# Tuning the density of CO2 (rutile) by pressure

The density of CO2 (rutile) is to reach 2.14 g/cm³, within 0.02 g/cm³, by choice of the pressure. Runs use rVV10 in VASP. Calculations can be run at 0, 2, 4 and 6 GPa only.

The search starts at 0 GPa, with a result of 1.79 g/cm³. The current value is too low. It is known that pressure raises the density. The next setting is therefore 2 GPa, giving 2.01 g/cm³. A straight line through the last two runs reaches the target at about 3.2 GPa. The nearest available setting, 4 GPa, gives 2.15 g/cm³. That is close enough to the target, so the search stops here.